Finding the strain along [0001] under uniaxial stress that gives AuPt (WC type) the wanted volume per atom

The aim is to locate the strain along [0001] under uniaxial stress for which AuPt (WC type) has a volume per atom of 16.684 Å³, accurate to 0.006 Å³, and UPET calculations at the PET-OMat-S level serve this purpose. Calculations are available only at -1, -0.5, 0, +0.5 and +1 %, so the answer has to be drawn from these settings.

The opening run is made at +0.5 % and returns 16.748 Å³. The result so far was too high, and since stretching a crystal usually gives it more volume, the next run used 0 %, which gave 16.717 Å³.

The last two results, joined by a straight line, point to a setting of about -0.53 %. The nearest one, -0.5 %, gives 16.687 Å³. The run at -0.5 %, giving 16.687 Å³, satisfies the target, and the search ends after three runs.